Target: a volume per atom of 12.860 Å³, within 0.040 Å³, for HfTiNb2O8 (Cmm2). Setting varied: biaxial strain in the (010) plane. Method: MACE-MPA-0 in MACE. No setting other than 0, +1.5, +3 and +4.5 % can be run.

At +1.5 %, the first run yields 12.320 Å³.

The value so far is too low. Since stretching a crystal usually gives it more volume, the next run uses +3 %, which gives 12.583 Å³.

A straight line through the two latest results meets the target near +4.6 %, so the next run uses +4.5 % and gives 12.845 Å³.

The value falls within the tolerance, and no further runs are needed.

All runs described above are listed below in the order they were made.

| strain (%) | volume per atom (Å³) |
|---|---|
| 1.5 | 12.320 |
| 3 | 12.583 |
| 4.5 | 12.845 |